The task is to find the biaxial strain in the (001) plane at which the minimum optical phonon frequency of GaN (zinc blende) reaches 516 cm⁻¹, to within 2 cm⁻¹. Calculations with PBE+D3(BJ)-ATM in the unnamed code are used to answer it. The settings that can be calculated are -2.4, -1.2, +1.2 and +2.4 %. Values in between cannot be run.

Starting at -1.2 %, the value obtained is 537 cm⁻¹. Too high, and the direction is not yet known, so a second point was taken at -2.4 %, giving 542 cm⁻¹. Wrong direction: the next run was therefore at +1.2 %, on the opposite side, and gives 517 cm⁻¹. This meets the target of 516 cm⁻¹ within tolerance. The search is complete after three runs.